Among 13 crystals that contain manganese, the one with a density of states near the Fermi level of 0.285 states/eV per atom, within 0.040 states/eV per atom, is sought. The density of states near the Fermi level is calculated with PBE in SIESTA for one candidate at a time. Known values of the mean atomic mass for the candidates are collected in the table below.

```
candidate,mean atomic mass (u)
MnGeS3 (R3c),45
MnCoNi2 (F-43m),58
Mn2InB2 (Cmmm),49
MgMnGe (P4/nmm),51
MnFe2Ni3 (P2/m),57
MnCrB8 (C2/m),19
MnMoB2 (I4_1md),43
Mn2InNi4Sb (R-3m),73
Ba2MnCrO6 (P-3m1),48
MnMo (R-3m),75
MnFeNi (I4mm),56
Mn3Ge (Cu3Au type),59
MnCoNi3Pt3 (P-4m2),109
```

For crystals that contain manganese, it is known from earlier results that a higher mean atomic mass is mostly accompanied by a higher density of states near the Fermi level. This trend is used to select the next candidate. As the first candidate, MnFe2Ni3 is calculated, and its density of states near the Fermi level comes out as 0.711 states/eV per atom. This result is above the target, so a crystal with a lower mean atomic mass is taken next: MnMoB2, whose mean atomic mass is 43 u. It gives 0.477 states/eV per atom. A lower mean atomic mass is sought in the next candidate because the last result lies above the target. This leads to MnCrB8, with 19 u, which gives 0.165 states/eV per atom. The search was concluded without a match after three runs. Based on the results obtained and the rule used to guide the search, the sought crystal is expected to have a mean atomic mass between 19 u and 43 u, but none of the untried candidates falls within this range. The closest result was obtained for MnCrB8, with 0.165 states/eV per atom.